For CdSe (wurtzite) we search for the biaxial strain in the (0001) plane that gives a density of 5.42 g/cm³ within 0.01 g/cm³. Each run is a PW91 calculation in SIESTA. Calculations can be done at -1.6, -0.8, 0, +0.8 and +1.6 %, and at no other setting.

We start at +0.8 % and get 5.39 g/cm³. The current result is too low. It helps to recall that stretching a crystal usually lowers its density. Following that, we moved to 0 %, with a result of 5.43 g/cm³. That meets the target of 5.42 g/cm³ within the tolerance, so no further runs are needed. Interpolation between our runs puts the exact value of 5.42 g/cm³ at roughly +0.200 %.